The task is to find, among 12 crystals of two elements, one whose mean nearest-neighbour distance equals 2.75 Å within 0.02 Å. Each candidate is calculated in turn with VASP at the LDA+SOC level. The following table gives the mean atomic mass, already known, for every candidate.

<table>
<tr><th>candidate</th><th>structure</th><th>mean atomic mass (u)</th></tr>
<tr><td>PbSe</td><td>rock salt</td><td>143.1</td></tr>
<tr><td>SnSe</td><td>rock salt</td><td>98.8</td></tr>
<tr><td>TiPd3</td><td>Cu3Au type</td><td>91.8</td></tr>
<tr><td>MgPd3</td><td>Cu3Au type</td><td>85.9</td></tr>
<tr><td>CdSe</td><td>zinc blende</td><td>95.7</td></tr>
<tr><td>AuSn2</td><td>R-3m</td><td>144.8</td></tr>
<tr><td>GaP</td><td>zinc blende</td><td>50.3</td></tr>
<tr><td>PtRu</td><td>WC type</td><td>148.1</td></tr>
<tr><td>SnSe2</td><td>CdI2 type</td><td>92.2</td></tr>
<tr><td>Li2Se</td><td>antifluorite</td><td>31.0</td></tr>
<tr><td>LaPd3</td><td>Cu3Au type</td><td>114.5</td></tr>
<tr><td>BaSe</td><td>rock salt</td><td>108.2</td></tr>
</table>

For crystals of two elements, a larger mean nearest-neighbour distance has mostly been found together with a higher mean atomic mass in earlier results, and candidates are chosen on this basis.

The first candidate is BaSe, and its mean nearest-neighbour distance comes out as 3.24 Å. Since the result is too high, a lower mean atomic mass is required. The candidate Li2Se (31.0 u) gives 2.54 Å. A straight line through the last two results puts the target at a mean atomic mass of about 54.2 u. Of the candidates left, GaP comes nearest, at 50.3 u. It gives 2.34 Å. Contrary to the rule of thumb, the result for GaP moved away from the target. The mean atomic mass is therefore not a sufficient guide, and the search is continued. As the value lies below the target, SnSe is selected, having a higher mean atomic mass of 98.8 u. It gives 2.95 Å. By a straight line through the last two points, the target lies near a mean atomic mass of 82.9 u. MgPd3, with 85.9 u, comes closest and gives 2.74 Å. This is the crystal that was sought, and the search ends after five runs.